BN (P-6m2): share of B replaced by Ga required for a target volume per atom

At which share of B replaced by Ga does the volume per atom of BN (P-6m2) come to 9.0 Å³, within 0.2 Å³? This is determined with r2SCAN+rVV10 in VASP 6.6.1. Computations were restricted to 0, 16.7, 50, 83.3 and 100 %.

A first run at 16.7 % gives 9.5 Å³. The value is too high. Since a single run gives no direction, a second run follows at 83.3 %, giving 12.4 Å³.

A linear estimate from the last two runs puts the target at about 5 %. The nearest setting available is 0 %, which gives 8.7 Å³. No setting meets the tolerance. The target 9.0 Å³ lies between the results for the neighbouring settings 0 % and 16.7 %, and neither is close enough. The closest is 0 %, with 8.7 Å³. Linear interpolation reaches the target at about 6 %.